From a set of 9 crystals that contain scandium, a crystal with a shear modulus of 11 GPa is sought, with a tolerance of 2 GPa. The shear modulus is computed for one candidate at a time using PET-OMat-S in UPET.

The table below lists the previously calculated formation energy for each of the candidates.

\begin{tabular}{lr}
\hline
candidate & formation energy (eV/atom) \\
\hline
NaScI2N2 (P4/mbm) & -0.87 \\
Sc5InN6 (R32) & -1.53 \\
ScNi6C2S2 (Pm) & -0.19 \\
Sc2Ga8Cu (P4/mmm) & -0.37 \\
ScAlGaN3 (I4mm) & -1.01 \\
ScGaAu (P6\_3mc) & -0.74 \\
Lu3ScOs8 (P3m1) & -0.39 \\
Li2ScVRh4 (R-3m) & -0.49 \\
Sc3PbB (Pm-3m) & -0.52 \\
\hline
\end{tabular}

Previous calculations on crystals that contain scandium show a tendency for the shear modulus to be lower when the formation energy is higher. This tendency informs the choice of the next candidate.

The first candidate is Sc5InN6, whose shear modulus comes out as 71 GPa. The target has been exceeded, which calls for a higher formation energy. The next candidate is NaScI2N2, with -0.87 eV/atom, and the result is 12 GPa. This crystal is therefore the one sought, and the search ends after two runs.